Task: find which of 9 crystals of space group P-6m2 that contain germanium has a maximum zone-centre phonon frequency without LO shift of 389.1 cm⁻¹, within 8.0 cm⁻¹. The maximum zone-centre phonon frequency without LO shift is calculated for one candidate at a time with PET-OMat-S in UPET. Starting point: bulk modulus per candidate, from earlier calculations.

```
candidate,bulk modulus (GPa)
Ti2SiGe,99
Hf4AlGeC2,142
CdNi2Ag2Ge,112
KGeAsCl2,20
Al2Ni7Ge2,158
CdNi2Au2Ge,132
MgNi4Ge,150
MgCo6Si3Ge3,165
CdNi2Cu2Ge,132
```

The choice of candidates follows a trend seen earlier for crystals of space group P-6m2 that contain germanium. Where the bulk modulus is higher, the maximum zone-centre phonon frequency without LO shift is mostly higher as well.

Run 1: CdNi2Au2Ge, 226.4 cm⁻¹. Below target. The next candidate, Al2Ni7Ge2, has a higher bulk modulus of 158 GPa and returns 390.3 cm⁻¹. The search ends here with this crystal. Total: two runs.